Finding a crystal with a given change in volume per atom among antimony-doped crystals

We seek a crystal among 12 antimony-doped crystals with a change in volume per atom of 3.26 %, within 0.10 %. The change in volume per atom is computed for one candidate at a time. The calculations use r2SCAN in GPAW. The table gives the distance to the site's neighbours for each candidate. These values come from earlier calculations.

```
candidate     crystal structure                      defect  mean distance to neighbours (Å)
AuSnBi                     P3m1  Sb-doped, cell of 27 atoms                            2.744
Ge2SiN4                   I-42d  Sb-doped, cell of 28 atoms                            2.067
OsAs2                      Pnnm  Sb-doped, cell of 24 atoms                            2.581
HfGe5N8                     I-4  Sb-doped, cell of 28 atoms                            2.125
Al2GaAs3                   P3m1  Sb-doped, cell of 24 atoms                            2.588
In6As5P                      Pm  Sb-doped, cell of 24 atoms                            2.761
HgCdTe2                   P-4m2  Sb-doped, cell of 32 atoms                            2.740
SiSn                zinc blende  Sb-doped, cell of 32 atoms                            2.639
Nb3Ge                     Pm-3n  Sb-doped, cell of 32 atoms                            2.940
Mg4Si2GeSnN8                 P1  Sb-doped, cell of 32 atoms                            2.073
Zn5CdSe3S3                 P3m1  Sb-doped, cell of 36 atoms                            2.560
Al4GaInAs6                 C222  Sb-doped, cell of 24 atoms                            2.615
```

For antimony-doped crystals, distances to the site's neighbours and changes in volume per atom mostly move in opposite directions in earlier results. So a larger distance to the site's neighbours points to a smaller change in volume per atom. The choice follows this rule.

The first calculation is for Sb-doped HfGe5N8. It yields 2.90 %. The result lies below the target. So we move to a smaller distance to the site's neighbours. Sb-doped Ge2SiN4, with 2.067 Å, gives 3.32 %. This crystal meets the target of 3.26 %. The search stops here.